For W3MoTe4S4 (Pm), the strain along [010] under uniaxial stress giving a volume per atom of 21.41 Å³ within 0.01 Å³ is located with PBE+D3(BJ) calculations in VASP. Computations were restricted to 0, +1, +2 and +3 %.

At 0 %, the first run yields 21.32 Å³. Because stretching a crystal usually gives it more volume, a value that is too low calls for +1 %. This gives 21.41 Å³. This meets the target within tolerance, which ends the search.